The target is an electron affinity of 3.557 eV, within 0.040 eV. The candidates are 12 films that contain aluminium. They are calculated one after the other with PBE+D4 in CP2K. The geometries used here were relaxed with PBEsol first.

We start from earlier calculations of the band gap. The table gives it for every candidate.

```
candidate	crystal structure	film	band gap (eV)
InAlN2(11-20)	P3m1	8.3 Å	1.06
Al2InAs2P(010)	Cm	8.1 Å	1.27
GaAlN2(11-20)	P3m1	6.3 Å	2.30
AlCuTe2(110)	I-42d	6.4 Å	0.16
GaAl3N4(11-20)	P3m1	7.8 Å	2.48
AlBiO3(11-20)	R3c	5.4 Å	2.32
Al5As3P2(100)	Imm2	7.9 Å	1.30
AlSb(110)	zinc blende	8.7 Å	0.73
Al2In3As4N(010)	R3m	4.0 Å	1.68
AlGa4As5(100)	I-4	9.0 Å	0.82
Al3Ga2SbAs4(11-20)	R3m	4.1 Å	1.67
AlGa3Sb4(010)	Cm	8.7 Å	0.62
```

Earlier results for films that contain aluminium show that a larger band gap mostly goes with a smaller electron affinity. This guides the choice among these candidates. Al2In3As4N(010) is calculated first and gives 3.721 eV. The result is above the target, so we pick a crystal with a larger band gap. This is GaAlN2(11-20), with 2.30 eV. It yields 3.542 eV. This crystal is the one we were looking for. The search ends after two runs.